Target: a strain normal to the plane of 0.3 % ± 0.1 % for SiC (R3m). Setting varied: biaxial strain in the (0001) plane. Method: PBEsol in the unnamed code. Runs are available only at -2, -1, +1 and +2 %.

A first calculation at -2 % yields 0.5 %.

The result so far is too high. Since a crystal that is stretched in a plane usually gets thinner across it, the next run uses -1 %, which gives 0.2 %. The value falls inside the tolerance, and the search ends here.